To find a crystal with a minimum direct gap of 4.928 eV (within 0.200 eV) among 11 crystals of space group R-3m, I ran PBE calculations in VASP 6.6.1, one candidate after another. The table below gives the formation energy for each candidate, taken from earlier calculations.

```
candidate    formation energy (eV/atom)
LiScF4                          -3.4923
SrZnS2                          -1.2138
Sc4InN5                         -1.4497
YbZnS2                          -1.3346
Li6AgBiO6                       -1.4928
B6As                            -0.1704
Mg7Te6Se                        -0.8601
NaLi7O4                         -1.5122
NaYSe2                          -1.7234
Zr2HfGe2O10                     -2.4024
BaPbF4                          -3.1254
```

I chose candidates with one trend in mind: in earlier results for crystals of space group R-3m, those with a higher formation energy tend to have a smaller minimum direct gap. For LiScF4, the first candidate, the minimum direct gap came out as 5.886 eV. That is too high, so the next candidate had a higher formation energy: BaPbF4, at -3.1254 eV/atom. It gave 4.917 eV. This crystal fits the target, so no further candidates needed checking.